Density among crystals of space group I4/m that contain oxygen

Which of 12 crystals of space group I4/m that contain oxygen has a density of 6.918 g/cm³, within 0.200 g/cm³? Candidates are calculated one by one with PBE in VASP 6.6.1.

Mean atomic mass is already known for all candidates:

| candidate | mean atomic mass (u) |
|---|---|
| Sr2TaGaO6 | 52.2 |
| ZrRuPb2O6 | 70.3 |
| Na4IrO4 | 38.7 |
| Sr2NbRuO6 | 46.5 |
| Sr2ZrSnO6 | 48.1 |
| Sr2ZrRuO6 | 46.4 |
| TaPb2BiO6 | 90.0 |
| Na4TaO4 | 37.4 |
| La2ScTiO6 | 46.7 |
| Ba2CaMoO6 | 50.7 |
| Ti4O5 | 30.2 |
| Ca2TaFeO6 | 41.3 |

The choice follows a trend seen before in crystals of space group I4/m that contain oxygen. A higher mean atomic mass there mostly means a higher density.

Starting with Ba2CaMoO6, the density comes out as 5.576 g/cm³. Result too low. Next candidate ZrRuPb2O6, mean atomic mass 70.3 u, higher than before. Result 8.648 g/cm³. Line through the last two results: mean atomic mass ≈ 59.3 u. Nearest candidate left is Sr2TaGaO6 at 52.2 u. It gives 6.840 g/cm³. Match found after three runs: this is the crystal that was sought.